Task: set the biaxial strain in the (001) plane so that the minimum direct gap of Cd2SeS (P-4m2) is 2.360 eV, within 0.010 eV. Method: PBE0@PBE. Program: GPAW. Before these calculations, the structures had been relaxed with PBEsol. Calculations can be done at 0, +1.5, +3 and +4.5 % and at no other setting.

Run 1 is at +3 %. It gives 2.211 eV. Below the target. One point gives no direction. Second run at +4.5 %: 2.133 eV. The last two runs define a straight line. It meets the target near +0.1 %. The closest setting is 0 %, which gives 2.356 eV. This matches 2.360 eV within the tolerance. The search stops after three runs.

Below is the full list of runs, in the order they were carried out.

\begin{tabular}{lr}
\hline
strain (\%) & minimum direct gap (eV) \\
\hline
3 & 2.211 \\
4.5 & 2.133 \\
0 & 2.356 \\
\hline
\end{tabular}